The task: find the pressure at which Ag (fcc) has a density of 12.55 g/cm³, give or take 0.10 g/cm³. Each trial is a PBEsol calculation run in the unnamed plane-wave code. Only the settings -1, 0, 2.1 and 30 GPa are open to us, so we work with these.

Run one is at 0 GPa and yields 10.75 g/cm³.

The current value is too low, and pressure raises the density. Both together point to 30 GPa as the next setting. Running it gives 12.62 g/cm³.

That is within the tolerance of the target, so no further runs are needed.

Interpolated between the calculated points, the exact value of 12.55 g/cm³ falls near 28.88 GPa.